This search covers 17 films that contain gallium. The target is a band gap of 0.583 eV, within 0.090 eV, calculated with PBEsol in VASP for one candidate at a time.

The mean nearest-neighbour distance of every candidate is known from previous calculations and is tabulated as follows.

| candidate | crystal structure | film | mean nearest-neighbour distance (Å) |
|---|---|---|---|
| Al3Ga2As4P(100) | I-4m2 | 8.0 Å | 2.41 |
| Ga2InAs3(010) | Cmc2_1 | 10.6 Å | 2.46 |
| Al2Ga3Sb4As(010) | Cm | 8.6 Å | 2.57 |
| Ga2InSbP2(11-20) | P3m1 | 8.1 Å | 2.44 |
| GaInPt(110) | half-Heusler | 8.7 Å | 2.59 |
| Al3GaSb3P(010) | Cm | 8.5 Å | 2.51 |
| Al2Ga3As2P3(100) | Imm2 | 5.9 Å | 2.37 |
| AlGaS3(001) | C2/m | 6.8 Å | 2.24 |
| Al2GaN3(11-20) | P3m1 | 7.8 Å | 1.85 |
| Sc2AlGaN4(11-20) | P3m1 | 8.3 Å | 1.94 |
| AlGaSbAs(11-20) | P3m1 | 6.3 Å | 2.50 |
| Li3Al2GaO6(100) | C2/m | 8.7 Å | 1.87 |
| GaInAsN(11-20) | P3m1 | 7.2 Å | 2.15 |
| Ta3Ga2(100) | P4/mbm | 6.8 Å | 2.59 |
| Al3GaS6(010) | Cm | 5.4 Å | 2.23 |
| Sc3Ga2N5(100) | C2/m | 4.5 Å | 1.96 |
| Ga3InO6(100) | – | 12 Å, In at the surface | 1.88 |

Earlier results for films that contain gallium show that those with a larger mean nearest-neighbour distance mostly have a smaller band gap. This guides the choice of candidates. First, Al3GaSb3P(010) is calculated, giving 0.724 eV. This is too high, so a crystal with a larger mean nearest-neighbour distance is taken next: Al2Ga3Sb4As(010), whose mean nearest-neighbour distance is 2.57 Å. It gives 0.635 eV. This crystal fulfils the requirement. No further candidates are examined.